# Screening crystals of three elements for a wanted minimum direct gap

The aim is to find which of 9 crystals of three elements has a minimum direct gap of 1.392 eV, within 0.020 eV. The minimum direct gap is calculated for one candidate at a time with optB88-vdW in CP2K. The crystal structures had been relaxed with rVV10 before these calculations. The following table gives the known mean atomic mass of each candidate.

| candidate | structure | mean atomic mass (u) |
|---|---|---|
| Sc2Ge2Te5 | P-3m1 | 97.02 |
| WMo3Se8 | P-6m2 | 91.95 |
| WMoTe4 | C2/m | 131.70 |
| WMoSe4 | Pmma | 99.28 |
| Mo4Te7Se | Pm | 113.00 |
| WMo3Te8 | P-6m2 | 124.37 |
| AlB3N4 | C2/m | 14.43 |
| W4Te7Se | Pm | 142.29 |
| WMo3S8 | P-6m2 | 60.68 |

Earlier results for crystals of three elements show that those with a higher mean atomic mass mostly have a smaller minimum direct gap. This was used to guide the choice of the next candidate.

We start with Sc2Ge2Te5, which gives a minimum direct gap of 0.852 eV.

The value lies below the target. The next candidate, WMo3S8, has a lower mean atomic mass of 60.68 u and gives 1.396 eV.

The result matches the target of 1.392 eV within the tolerance, so this crystal is the one sought.